This search looks among 15 crystals that contain manganese for a mean nearest-neighbour distance of 2.46 Å within 0.03 Å. Each candidate is calculated in turn with PBEsol in VASP 6.6.1.

The table gives the known mean atomic mass of every candidate.

```
candidate    structure  mean atomic mass (u)
MnIr              C2/m                123.58
Mn2ZnNi         P4/mmm                 58.49
Mg3Mn       Cu3Au type                 31.96
Mn2Au           I4/mmm                102.28
MnFe2             Cmme                 55.54
MnFe3CoPd3       P-4m2                 75.08
Mn4S5O3             Pm                 35.67
Mn2CoSi          F-43m                 49.22
MnFeMo4B4         P4/m                 53.78
MnWO4             P2/c                 50.46
Ti2MnCN2          P3m1                 31.78
CsRbMnH6         F-43m                 31.04
MnMoAsP           P3m1                 64.20
Mn2Ni9Pt          Cmmm                 69.43
MnWAsP            P3m1                 86.17
```

Among crystals that contain manganese, a higher mean atomic mass has mostly gone with a larger mean nearest-neighbour distance in earlier results, and the choice here follows this. For the first candidate, MnFe2, the mean nearest-neighbour distance comes out at 2.39 Å. The value lies below the target. A candidate with a higher mean atomic mass is needed. MnMoAsP, at 64.20 u, gives 2.36 Å. That is further from the target than before, so the mean atomic mass of MnMoAsP did not predict it well. The search continues. Since the result is too low, MnFe3CoPd3 is chosen next for its higher mean atomic mass of 75.08 u, and it gives 2.56 Å. From the last two results, a straight line points to a mean atomic mass of about 69.64 u. Closest to that is Mn2Ni9Pt, with 69.43 u, which gives 2.47 Å. With this result the crystal that was looked for has been found.